Using PBEsol in VASP, I searched for the pressure that brings the density of Sr2VFeO6 (P4/mmm) to 5.94 g/cm³, within 0.02 g/cm³. The settings are limited to 0, 4, 8 and 16 GPa, so any run has to use one of them.

The first run, at 0 GPa, gave 5.69 g/cm³. The value so far is too low. Since pressure raises the density, I moved to 8 GPa, which gave 5.93 g/cm³. Since this lies within the tolerance, no further runs were needed. The search took two runs in total.